## Searching crystals that contain aluminium for a wanted density

There are 12 crystals that contain aluminium to choose from. We look for one with a density of 3.99 g/cm³, within 0.20 g/cm³. The density is calculated with SevenNet-0 in SevenNet 0.13.0, one candidate at a time. The mean atomic mass is already known for each candidate. The table lists it.

```
candidate   structure  mean atomic mass (u)
Al2O3            Ia-3                 20.39
LaScAl4          Pmma                 48.63
TaNbAl2O8        Immm                 37.98
AlSb        NiAs type                 74.37
Al4GaB3Sb8         Cm                 74.01
CaAl2SnO6         R-3                 30.87
TiAl4C4         P-3m1                 22.65
TaAl2Ru         I-4m2                 84.00
AlBiO3            R3m                 56.79
AlAu2          I4/mcm                140.31
LuSc2AlO6          R3                 38.79
LaAl2BiO6      P4/mmm                 49.78
```

Among crystals that contain aluminium, a higher mean atomic mass mostly goes with a higher density. This is known from earlier results. It guides the choice of candidates.

The first calculation is for LaAl2BiO6. It gives 7.56 g/cm³. The last result is too high. We therefore try Al2O3, whose mean atomic mass of 20.39 u is lower. This gives 3.76 g/cm³. A linear estimate from the last two results points to a mean atomic mass near 22.17 u. The closest remaining candidate is TiAl4C4 (22.65 u). The result is 3.32 g/cm³. With TiAl4C4, the result moved in the wrong direction. The rule of thumb failed here. Other factors besides the mean atomic mass must matter. The search goes on. We are below the target. Next is CaAl2SnO6, with a higher mean atomic mass of 30.87 u. Its result is 4.03 g/cm³. The tolerance is met. We have found the crystal we were looking for.